We sought the biaxial strain in the (0001) plane at which the density of Ti2CN (R-3m) reaches 5.16 g/cm³, within 0.01 g/cm³. The density was calculated with CHGNet 0.3.0 in the chgnet package. Only -3, -2, -1 and 0 % are available as settings for the runs.

Starting at 0 %, we obtain 5.11 g/cm³.

It is known that stretching a crystal usually lowers its density. The result so far was too low, so the next setting was −2 %. This gave 5.21 g/cm³.

A straight line through the last two runs points to about −1.0 %. The run at −1 %, the nearest setting, gives 5.16 g/cm³.

This lies within the tolerance, which ends the search after three runs.